## The strain along [001] under uniaxial stress that gives HfTa4C5 (Immm) a chosen uniaxial stress

The aim is to find the strain along [001] under uniaxial stress at which the uniaxial stress of HfTa4C5 (Immm) reaches −2.9 GPa, within 0.5 GPa. Calculations with r2SCAN in VASP 6.6.1 answer this. Runs were possible only at the settings -1, -0.5, +0.5 and +1 %.

At +0.5 %, the calculation yields 2.6 GPa. The result so far is too high. It is known that more stretching needs more tensile stress. The next run therefore uses −0.5 %. It gives −2.6 GPa. The run at −0.5 % gives −2.6 GPa, which is close enough to −2.9 GPa. This concludes the search.